A wanted ionisation energy among films that contain antimony

Target: an ionisation energy of 4.3 eV, within 0.1 eV. Candidates: 13 films that contain antimony. I calculate them one by one with PBE, in VASP. From previous calculations, the candidates have the following band gaps:

```
candidate	crystal structure	film	band gap (eV)
AlGaIn3Sb3N2(010)	Cm	8.0 Å	0.356
CdSnSb2(11-20)	R3m	4.7 Å	0.708
Al2In3Sb3As2(11-20)	R3m	8.9 Å	0.967
CaZn2Sb2(10-11)	P-3m1	13.8 Å	0.322
Ga5SbAs2P2(11-20)	R3m	8.1 Å	0.999
Al3GaSb2P2(11-20)	R3m	4.2 Å	1.724
TlSbTe2(11-20)	R-3m	9.0 Å	0.900
LaZnSbO(100)	P4/nmm	8.5 Å	0.510
CuSbSe2(010)	Pnma	10.1 Å	0.544
In2SbP(110)	–	8 Å, Sb at the surface	0.637
AlIn2SbAs2(100)	Imm2	8.7 Å	0.902
Al3Sb2P(100)	I-4m2	8.5 Å	0.676
Al2SbAs(11-20)	P3m1	8.4 Å	1.335
```

My choice follows earlier results for films that contain antimony, in which the ionisation energy is mostly higher where the band gap is larger.

I start with Al2SbAs(11-20). Its ionisation energy comes out at 5.1 eV.

Too high. Moving to a smaller band gap, the next choice is TlSbTe2(11-20) (0.900 eV), which yields 4.6 eV.

A linear estimate gives a band gap of about 0.639 eV. Among the remaining candidates, In2SbP(110) is closest with 0.637 eV. It gives 4.3 eV.

In2SbP(110) meets the target with 4.3 eV.